## The biaxial strain in the (001) plane at which TaAl6Cu2Mo2 (Cm) attains a given volume per atom

The task is to find the biaxial strain in the (001) plane that brings the volume per atom of TaAl6Cu2Mo2 (Cm) to 14.88 Å³, within 0.02 Å³, with PET-OMat-S calculations in UPET 0.3.1. Calculations are available only at -1.6, -0.8, 0, +0.8 and +1.6 %.

Starting at +1.6 %, the result is 15.17 Å³. The result is too high, and because stretching a crystal usually gives it more volume, the search moves to +0.8 %, where the value is 15.08 Å³. A linear estimate from the last two runs puts the target near -0.98 %. The closest setting available is -0.8 %, which gives 14.87 Å³. This lies within the tolerance, and the search ends after three runs.